**Locating a crystal with a given work function among films with (100) faces**

Using SIESTA with optB88-vdW, we calculate the work function of 8 films with (100) faces, one at a time, looking for a value of 5.5 eV within 0.1 eV.

Earlier calculations have already provided the mean nearest-neighbour distance for all the candidates, which are listed here.

| candidate | crystal structure | film | mean nearest-neighbour distance (Å) |
|---|---|---|---|
| NiSi(100) | Pnma | 10.3 Å | 2.3017 |
| CdAg2(100) | Immm | 9.1 Å | 2.9063 |
| InAg3(100) | I4/mmm | 6.3 Å | 2.9306 |
| CuAgO(100) | P4_322 | 13.2 Å | 1.9363 |
| TiMoSi2(100) | P2_1/m | 9.7 Å | 2.5268 |
| IrTe2(100) | C2/m | 10.1 Å | 2.6462 |
| SnSb(100) | I-4m2 | 9.1 Å | 3.0621 |
| TiVNiGe(100) | Pmn2_1 | 4.2 Å | 2.3917 |

To guide the choice, we rely on earlier results for films with (100) faces: where the mean nearest-neighbour distance is larger, the work function is mostly smaller. The search begins with TiMoSi2(100), for which the result is 4.0 eV. The value lies below the target, and the next choice is therefore CuAgO(100), with a smaller mean nearest-neighbour distance of 1.9363 Å. Its result is 5.5 eV. That matches the target of 5.5 eV within the tolerance, and the search is complete after two runs.